A target band gap among films that contain gallium

The runs below search 10 films that contain gallium for one with a band gap of 2.2 eV, within 0.1 eV. Candidates are taken in turn, and each is calculated with PBEsol in VASP.

Earlier calculations give the mean nearest-neighbour distance of each candidate, and these values are listed in the following table.

```
candidate	crystal structure	film	mean nearest-neighbour distance (Å)
AlGa2As2P(010)	Imm2	7.9 Å	2.390
GaBi(110)	–	13 Å, Bi at the surface	2.732
GaMo4S8(001)	F-43m	14.5 Å	2.308
GaAlN2(010)	Cm	7.9 Å	1.860
Ga3Bi2P(110)	–	13 Å, P at the surface	2.564
GaInSb2(11-20)	P3m1	8.9 Å	2.682
Ga2NiPt(110)	P4/mmm	4.2 Å	2.525
Ga4InP5(010)	Cm	5.8 Å	2.353
LaGaGe(11-20)	–	8 Å, Ge at the surface	2.738
Al2Ga2AsP2Cl3(100)	–	10 Å, As at the surface	2.359
```

Among films that contain gallium, earlier results indicate that a larger mean nearest-neighbour distance mostly goes with a smaller band gap, so the search was steered by the mean nearest-neighbour distance of each candidate.

The search begins with Ga2NiPt(110), and the calculation gives 0.0 eV.

To bring the value up, the search turns to GaAlN2(010), which has a smaller mean nearest-neighbour distance of 1.860 Å. Its result is 2.2 eV.

With this the search ended, since this crystal meets the target of 2.2 eV, after two runs in total.